This search covers 13 crystals that contain gallium. We seek an effective electron mass of 0.15 mₑ within 0.01 mₑ. Each candidate is calculated in turn with TASK in GPAW. We used structures relaxed with PBEsol.

For each candidate, the band gap is known from earlier calculations. The values are as follows.

```
candidate    structure  band gap (eV)
GaIn2P3          I-4m2           1.99
Ga2CdS4            I-4           3.78
GaN        zinc blende           2.92
Al5GaN6           P3m1           4.95
Ga2O3             C2/m           3.95
GaAs       zinc blende           1.63
Be2GaCuS4        I-42m           2.75
Ga3SbP2          I-4m2           1.33
Ga2InN3          I-4m2           1.60
AlGa3O6             Cm           4.46
GaAl3N4             Pm           4.98
ScGa2N3          I-4m2           3.06
Al2GaAs3         I-4m2           2.37
```

Among crystals that contain gallium, those with a larger band gap mostly have a larger effective electron mass, according to earlier results. The search uses this trend.

We start with Al2GaAs3. It gives 0.20 mₑ.

Since the value is too high, we try GaAs. Its band gap of 1.63 eV is smaller. The result is 0.08 mₑ.

A straight line gives about 2.06 eV for the band gap. Among the remaining crystals, GaIn2P3 (1.99 eV) is nearest. The result is 0.15 mₑ.

This is the crystal sought. In total, three runs were made.